Band gap of SiO2 (C2) as a function of biaxial strain in the (001) plane

The question addressed is at which biaxial strain in the (001) plane the band gap of SiO2 (C2) comes to 6.5 eV, within 0.1 eV. It is answered with PBE calculations in CP2K 2026.2. Runs are restricted to 0, +1, +2 and +3 %.

The search is started at +1 %, where 6.8 eV is obtained. A second run at +3 % is needed, because the first value is too high and one run gives no direction. It yields 6.5 eV. This is within the tolerance, and the search ends after two runs.